A crystal with a set electron affinity among films with (11-20) faces that contain oxygen

Goal: among 11 films with (11-20) faces that contain oxygen, one with an electron affinity of 3.85 eV, within 0.09 eV. Candidates run one by one with LDA in CP2K. Structures were relaxed beforehand with PBEsol. Band gap for each candidate, from earlier calculations:

| candidate | crystal structure | film | band gap (eV) |
|---|---|---|---|
| Sc2SeSO(11-20) | P6_3mc | 5.3 Å | 1.42 |
| TiAlBi2O6(11-20) | R-3 | 11.1 Å | 0.99 |
| AlInO3(11-20) | R3c | 7.7 Å | 1.68 |
| ZnGeO3(11-20) | R-3 | 5.0 Å | 1.97 |
| MgO(11-20) | wurtzite | 5.0 Å | 2.51 |
| ScZnInO4(11-20) | R3m | 8.5 Å | 1.82 |
| GaInCu2O4(11-20) | P-3m1 | 4.7 Å | 0.26 |
| Y2ScAlO6(11-20) | R-3 | 8.2 Å | 3.58 |
| YAlO3(11-20) | R-3c | 7.9 Å | 3.91 |
| ScAlO3(11-20) | R3c | 10.1 Å | 3.79 |
| InCuO2(11-20) | P6_3/mmc | 5.0 Å | 0.26 |

The choice is guided by earlier results for films with (11-20) faces that contain oxygen: where the band gap is larger, the electron affinity is mostly smaller.

The first candidate, ScAlO3(11-20), gives 3.18 eV. That is too low, so the next candidate has a smaller band gap: MgO(11-20), with 2.51 eV. It gives 2.99 eV. MgO(11-20) moved away from the target, against the rule of thumb, so band gap is not all that counts. The search continues. With the result too low, Sc2SeSO(11-20) is taken next, as its band gap of 1.42 eV is smaller. It gives 3.82 eV. That meets the target. The search ends with this crystal after three runs.